## Tuning the in-plane stress of BN (P6_3/mmc) by biaxial strain in the (0001) plane

Objective: find the biaxial strain in the (0001) plane at which the in-plane stress of BN (P6_3/mmc) reaches -14.93 GPa within 3.00 GPa. Each run is a rev-vdW-DF2 calculation in Quantum ESPRESSO. Runs are available only at the following settings: -2.4, -1.2, +1.2 and +2.4 %.

First run: setting +1.2 %, result 12.18 GPa. As more stretching needs more tensile stress, a value that is too high indicates on which side to continue. The next run uses -2.4 % and yields -29.00 GPa. A straight line through the last two runs reaches the target at about -1.2 %. The nearest available setting is -1.2 %, which gives -13.66 GPa. The result agrees with the target of -14.93 GPa within the tolerance. The search is complete after three runs.